The pressure is varied until the lattice parameter a of TiCo (CsCl type) lies within 0.0030 Å of 2.9433 Å. The lattice parameter a is obtained with r2SCAN in VASP. Only the settings 0, 4, 8 and 12 GPa are available for calculation.

The search starts at 0 GPa, which gives 2.9881 Å.

The search has so far given a value that is too high. We used the fact that pressure usually shortens the lattice parameters to choose the next setting. That setting is 8 GPa. The result is 2.9432 Å. The deviation from 2.9433 Å is within the tolerance. In total, the search took two runs.